## The effective hole mass of crystals of space group Pm that contain phosphorus and the search for a target value

Among 12 crystals of space group Pm that contain phosphorus, one with an effective hole mass of 0.151 mₑ, within 0.020 mₑ, is sought. Candidates are calculated one at a time with PBEsol in VASP.

Earlier calculations give the band gap of each candidate, as listed below.

```
candidate      band gap (eV)
Al3GaSb3P               0.34
Al4In2As5P              1.13
Al2AsP                  1.18
ScAl2GaP4               1.41
Al2Ga3InAs4P2           0.86
Al3GaInAs2P3            0.93
Al2Ga2InAs3P2           0.74
Al6As5P                 1.23
AlGa7As5P3              0.95
Al6AsP5                 1.26
Ga7BP8                  0.92
TaNbP2O10               2.23
```

Among crystals of space group Pm that contain phosphorus, a larger band gap mostly goes with a larger effective hole mass, according to earlier results. The choice of candidate follows this.

Al3GaInAs2P3 comes first. Its effective hole mass is 0.283 mₑ. That lies above the target. Choosing a smaller band gap leads to Al2Ga3InAs4P2, at 0.86 eV, which gives 0.136 mₑ. Its result matches the target of 0.151 mₑ within the tolerance, and the search stops after two runs.